### Hunting through crystals of space group P2/m that contain oxygen for a target minimum optical phonon frequency

Which of 10 crystals of space group P2/m that contain oxygen has a minimum optical phonon frequency of 66 cm⁻¹, within 3 cm⁻¹? I calculated the minimum optical phonon frequency with SevenNet-l3i5 in SevenNet, one candidate at a time.

I started from earlier calculations, which provide the volume per atom of every candidate, as listed below.

| candidate | volume per atom (Å³) |
|---|---|
| HfIrRu2O8 | 11.3 |
| AlAuSb4O12 | 12.5 |
| HfRu2MoO8 | 11.7 |
| TiNb2RuO8 | 11.6 |
| Mg4GaCuO6 | 9.9 |
| AlAgSb4O12 | 12.4 |
| AlCuSb4O12 | 11.8 |
| Si2GeSnO8 | 9.4 |
| Hf2TiTaO8 | 12.1 |
| Na3Co3GeO8 | 10.5 |

For crystals of space group P2/m that contain oxygen, earlier results show a clear tendency: a larger volume per atom mostly comes with a lower minimum optical phonon frequency. I let this guide the choice.

I began with AlAgSb4O12 and got 13 cm⁻¹. Falling short of the target, I turned to a crystal with a smaller volume per atom, HfIrRu2O8 at 11.3 Å³. It gives 80 cm⁻¹. Fitting a straight line to the last two results suggests a volume per atom of about 11.5 Å³. The nearest remaining candidate, TiNb2RuO8 with 11.6 Å³, gives 60 cm⁻¹. The window I ended up with runs from 11.3 Å³ to 11.6 Å³. That is where the volume per atom of the crystal I wanted ought to fall, given the rule I followed and the numbers from three runs. But none of the candidates I had yet to try has a volume per atom inside it. The closest was TiNb2RuO8, at 60 cm⁻¹.